Target: a band gap of 0.93 eV ± 0.03 eV for W4Se3S5 (Pm). Parameter varied: biaxial strain in the (001) plane. Method: SCAN, GPAW 26.7.0. The crystal structures had been relaxed beforehand with r2SCAN+D3(BJ). Only the settings 0, +1, +2 and +3 % are available for the calculations.

At +3 % the first result is 0.54 eV.

Since the result at the extreme setting was already too low, the search continues on the one remaining side with +1 %, which gives 0.91 eV. With this result inside the tolerance, the search is concluded.